To find the share of Te replaced by S at which the mean nearest-neighbour distance of WMoTe4 (single layer) is 2.51 Å, within 0.02 Å, I ran a series of calculations with Stillinger-Weber in LAMMPS 22 Jul 2025. Runs are possible only at 0, 25, 50, 75 and 100 %, so that is the set of settings to choose from.

The first setting was 75 %, with a result of 2.44 Å. This was below the target, but with only one run I could not tell which direction to take, so I tried 100 % next and got 2.38 Å. A linear estimate from the last two runs gives roughly 46 %, and since 50 % is the nearest available setting, I ran that and obtained 2.51 Å. Since this lies within the tolerance, the search was complete after three runs.